## Searching among crystals of space group P-4m2 for a target mean nearest-neighbour distance

We search among 12 crystals of space group P-4m2 for a crystal with a mean nearest-neighbour distance of 2.17 Å, within 0.03 Å. We calculate the mean nearest-neighbour distance for one candidate at a time with PBEsol in Quantum ESPRESSO. For every candidate, the mean atomic mass is already known and appears in the table below.

```
candidate      mean atomic mass (u)
ZnCdSe2                          84
Ni3Cu7Ag2                        70
MgCdTe2                          98
Mn2Co3Au3                       110
CsVCuN2                          55
Ti2Pt2SiGe                       98
Hf2ZnCuSi4                       75
ScAl2Ga3N6                       33
CrFeN2                           34
MgZnTe2                          86
Hf3SnO8                          65
Ti2Al2Cu2PtRh                    72
```

Among crystals of space group P-4m2, earlier results indicate that the mean atomic mass and the mean nearest-neighbour distance mostly rise together, with a higher mean atomic mass pointing to a larger mean nearest-neighbour distance. This guides the search.

The search begins with ScAl2Ga3N6, which yields 1.94 Å. The result lies below the target, which points to CsVCuN2 with its higher mean atomic mass of 55 u. It yields 2.18 Å. The value matches the target of 2.17 Å within the tolerance, so this crystal ends the search after two runs.